### The volume per atom of BaCaTi2O6 (Imm2) as a function of biaxial strain in the (001) plane: locating the target

This part of the work searches over biaxial strain in the (001) plane for BaCaTi2O6 (Imm2) until its volume per atom matches 12.57 Å³ to within 0.03 Å³, using PBEsol calculations in VASP. We can carry out the calculations at -2, -1, 0, +1 and +2 %, and at no other settings.

Starting from 0 %, we get 12.25 Å³.
So far the result is too low. Since stretching a crystal usually gives it more volume, we moved to +2 % next, and that gave 12.58 Å³.
This meets the target of 12.57 Å³ within the tolerance, and the search is finished.
An interpolation between the runs puts the setting for exactly 12.57 Å³ at about +1.94 %.